The target for Co3S4 (Fd-3m) is a density of 5.06 g/cm³, within 0.01 g/cm³. The setting to find is the biaxial strain in the (001) plane, and MACE-MPA-0 calculations in MACE 0.3.16 are used for it. Calculations can be done at 0, +0.75, +1.5 and +2.25 % and at no other setting.

We start at +2.25 % and get 4.93 g/cm³. So far the result is too low. We know that stretching a crystal usually lowers its density. That points to +0.75 %, which gives 5.02 g/cm³. A linear estimate from the last two points puts the target near +0.08 %. We run the closest available setting, 0 %, and get 5.06 g/cm³. Good enough. The search is finished.